Solution: tuning the volume per atom of W3O8 (Cmmm) through the share of W replaced by Nb

I want the share of W replaced by Nb at which W3O8 (Cmmm) has a volume per atom of 12.20 Å³, to within 0.03 Å³. To find it, I run PET-OMat-S calculations in UPET 0.3.1. Runs are only possible at 0, 33.3, 66.7 and 100 %.

I start at 100 %, which gives 12.74 Å³. Starting from the extreme setting gave a value that is too high, so I move inward to 66.7 %. The result is 12.41 Å³. A straight line through the last two runs reaches the target at about 46 %. The nearest available setting is 33.3 %, which gives 12.29 Å³. A linear estimate from the last two runs puts the target at about 8 %. I use the nearest setting, 0 %, and obtain 12.15 Å³. Between the neighbouring settings 0 % and 33.3 % the result passes the target of 12.20 Å³, but neither comes close enough. The nearest is 0 % at 12.15 Å³. Interpolating linearly, I estimate the target would be reached at about 12 %.

The table below lists every run I made, in the order I made them.

```
share replaced (%)  volume per atom (Å³)
100                                12.74
66.7                               12.41
33.3                               12.29
0                                  12.15
```